The question is at which pressure the density of CuAgCl2 (P3m1) comes to 4.2 g/cm³, within 0.1 g/cm³. It is settled by GFN1-xTB calculations run in tblite. Calculations are available at 0, 2, 4 and 6 GPa and at no other settings.

Run one is at 4 GPa and gives 4.6 g/cm³. Current result too high, and pressure raises the density, so the search moves to 2 GPa. Result: 4.4 g/cm³.

A straight line through the last two runs reaches the target at about 0.0 GPa. The nearest available setting is 0 GPa, which gives 4.2 g/cm³. Target reached within the tolerance after three runs, so no further runs are needed.

All runs above, in order of execution:

```
pressure (GPa)  density (g/cm³)
4                           4.6
2                           4.4
0                           4.2
```